The target for In2B3N5 (Fmm2) is a lattice parameter a of 6.15 Å, within 0.01 Å. The setting to find is the pressure, and rev-vdW-DF2 calculations in VASP 6.6.1 are used for it. The available settings are 0, 0.5, 1 and 1.5 GPa, and no others.

The search begins at 0 GPa, with a result of 6.30 Å. We are too high at the moment. Since pressure usually shortens the lattice parameters, 1 GPa is the sensible next step. It comes out at 6.17 Å. Closer, but not there yet. We continue to 1.5 GPa and get 6.12 Å. Between 1 GPa and 1.5 GPa there are no other settings, and the target of 6.15 Å lies between their results. Neither result is within the tolerance, so no setting fits. The best we have is 1 GPa, giving 6.17 Å. A linear estimate places the target near 1.20 GPa.